# The biaxial strain in the (100) plane at which NiPtSiGe (Pmn2_1) reaches the wanted density

You wanted to know what biaxial strain in the (100) plane brings the density of NiPtSiGe (Pmn2_1) to 10.118 g/cm³, give or take 0.008 g/cm³. I ran PET-MAD-S 1.6 calculations in UPET to find out. We can run at 0, +0.8, +1.6 and +2.4 %, but not at anything in between or beyond those.

At 0 %, the starting point, the result was 10.293 g/cm³. So far the value had come out too high. As stretching a crystal usually lowers its density, the sensible next step was +0.8 %, and that run gave 10.242 g/cm³. A linear estimate from the last two points puts the target at roughly +2.75 %, so the next run was at +2.4 %, the closest available setting, giving 10.123 g/cm³. That falls within the tolerance, so no further runs were needed.